Which of 10 crystals of four elements has a minimum direct gap of 5.2 eV, within 0.2 eV? The minimum direct gap is calculated for one candidate at a time with PBE0 in VASP. Before these calculations, the structures were relaxed with r2SCAN.

Known values of mean atomic mass for the candidates are as follows.

```
candidate    structure  mean atomic mass (u)
ZnPb3SeS3           Pm                107.77
NaCNO              R3m                 16.25
GaIn2Sb2P        I-4m2                 95.64
Ba2HfTiO6         Amm2                 59.70
Zn3Cd3Te4S2         Pm                 92.32
Ba2ScNbO6       P4/mmm                 50.85
CdHgTeS           Pmm2                118.16
Y2GaInO6            R3                 45.83
GaSbTeS2          Imm2                 76.64
AlGaSbAs            Cm                 73.35
```

Candidates are selected according to a trend among crystals of four elements: earlier results show that a higher mean atomic mass mostly goes with a smaller minimum direct gap. The first candidate, Zn3Cd3Te4S2, gives a minimum direct gap of 1.8 eV. Too low, so the search turns to a lower mean atomic mass, choosing Y2GaInO6 (45.83 u), which gives 5.4 eV. It is thus the crystal sought, found after two runs.